### Setting the biaxial strain in the (0001) plane to match a wanted volume per atom for TaWSe3S (P3m1)

At what biaxial strain in the (0001) plane does TaWSe3S (P3m1) reach a volume per atom of 19.796 Å³, to within 0.050 Å³? To find out, we run PBE+D3(BJ) calculations in VASP at several settings. You can choose from -0.75, 0, +0.75 and +1.5 %. Other settings cannot be run.

The first run, at 0 %, gives 19.947 Å³. The current result is too high. It is known that stretching a crystal usually gives it more volume, so the search continues with −0.75 %. This gives 19.703 Å³. Between −0.75 % and 0 %, two adjacent settings, the result crosses 19.796 Å³, but neither lands within the tolerance. The nearest result is 19.703 Å³, from −0.75 %. Interpolating linearly between them gives an estimate of about −0.46 %.